This search seeks the biaxial strain in the (0001) plane at which the minimum direct gap of WMoS4 (P-6m2) equals 1.45 eV within 0.02 eV, computed with PBE in FLEUR MaX-R8.1. The underlying crystal structures were obtained by relaxation with PBE+D3(BJ). Calculations are available only at -1, 0, +1 and +2 %.

At 0 %, the result is 1.55 eV. Since the result is too high and a single run fixes no direction, -1 % is tried next and gives 1.67 eV.

A straight line through the last two runs reaches the target at about +0.8 %. The nearest available setting, +1 %, gives 1.44 eV. The result lies within tolerance, so the search stops after three runs.